Target: a Young's modulus of 80.55 GPa, within 2.00 GPa. Candidates: 10 crystals that contain selenium. I calculate them one by one with PET-OMat-S+D3(BJ), in UPET.

I start from the volumes per atom calculated earlier for each candidate.

<table>
<tr><th>candidate</th><th>volume per atom (Å³)</th></tr>
<tr><td>MoTeSe (Cm)</td><td>22.108</td></tr>
<tr><td>Hg4TeSe3 (P-43m)</td><td>30.918</td></tr>
<tr><td>RuSe2 (Pnnm)</td><td>18.154</td></tr>
<tr><td>HfSnSe3S (P3m1)</td><td>24.161</td></tr>
<tr><td>Bi4Sb4TeSe5S6 (Pm)</td><td>26.532</td></tr>
<tr><td>W3MoTe2SeS5 (Pm)</td><td>19.796</td></tr>
<tr><td>Se2S (C2)</td><td>24.418</td></tr>
<tr><td>Zn2TeSe (I-42d)</td><td>25.321</td></tr>
<tr><td>Bi2Se2S (R-3m)</td><td>27.294</td></tr>
<tr><td>Ga4In4Se5S3 (P3m1)</td><td>25.728</td></tr>
</table>

My choice follows earlier results for crystals that contain selenium, in which the Young's modulus is mostly lower where the volume per atom is larger.

RuSe2 comes first. It gives 203.92 GPa.

Too high. Moving to a larger volume per atom, the next choice is Bi2Se2S (27.294 Å³), which yields 47.44 GPa.

A linear estimate gives a volume per atom of about 25.360 Å³. Among the remaining candidates, Zn2TeSe is closest with 25.321 Å³. It gives 62.50 GPa.

The last two results, joined by a straight line, point to a volume per atom of about 22.956 Å³. I pick MoTeSe, at 22.108 Å³, and get 81.05 GPa.

This is the crystal I was looking for.